To find the isotropic strain at which SnSe2 (CdI2 type) has a volume per atom of 25.2 Å³ within 0.1 Å³, runs at several settings are calculated with PBE+D3(BJ) in the unnamed code. Calculations are available only at -2, -1.5, -0.5, 0 and +0.5 %.

The first run, at 0 %, gives 25.6 Å³. So far the value is too high. It is known that a stretched lattice has more volume per atom, and this points to -1.5 % as the next setting. The calculation there gives 24.4 Å³. Drawing a straight line through the last two results puts the target near -0.50 %. The run is made at -0.5 %, the nearest available setting, and gives 25.2 Å³. The target is reached within the tolerance, and the search finishes here.